### Matching a target band gap within crystals of space group Pm-3m that contain oxygen

We screen 11 crystals of space group Pm-3m that contain oxygen for a band gap of 2.666 eV, allowing 0.100 eV, with sequential r2SCAN calculations in VASP. The geometries stem from an earlier relaxation at the PBEsol level. The candidates and their known mean atomic mass are as follows.

```
candidate,mean atomic mass (u)
K3AuO,66.05
Ca4S3O,34.06
NbO,54.45
MgCd3O4,53.19
Zn4S3O,46.71
Fe3NiO,48.45
Ba3CdO4,73.55
MnCd3O4,57.02
Li8S3O,13.97
Na3AuO,56.39
Mg3CdO4,31.17
```

The choice of candidates follows a trend seen in earlier results for crystals of space group Pm-3m that contain oxygen. In these, a higher mean atomic mass usually comes with a smaller band gap.

1. We start with K3AuO and obtain a band gap of 0.700 eV.
2. A lower mean atomic mass should raise the result, so we calculate Ca4S3O, with 34.06 u, and find 2.651 eV.

The value matches the target of 2.666 eV within the tolerance, so this crystal ends the search after two runs.